### Finding the shear strain between [100] and [010] at which WMo3S8 (Pmm2) reaches a wanted minimum optical phonon frequency

At which shear strain between [100] and [010] does the minimum optical phonon frequency of WMo3S8 (Pmm2) reach 32.80 cm⁻¹, within 0.40 cm⁻¹? We answer this with PBE+D3(BJ) calculations in the unnamed code. Runs can be performed at 0, +1.8, +3.6 and +5.4 %, but not at any intermediate setting.

A first run at 0 % gives 33.86 cm⁻¹. Starting from an extreme setting, the first result came out too high. This leaves the settings on one side only, and the next run, with +3.6 %, yields 29.72 cm⁻¹. The results at 0 % and +3.6 % bracket the target. At +1.8 %, between the two, we obtain 32.78 cm⁻¹. The result falls within the tolerance, and no further runs are needed.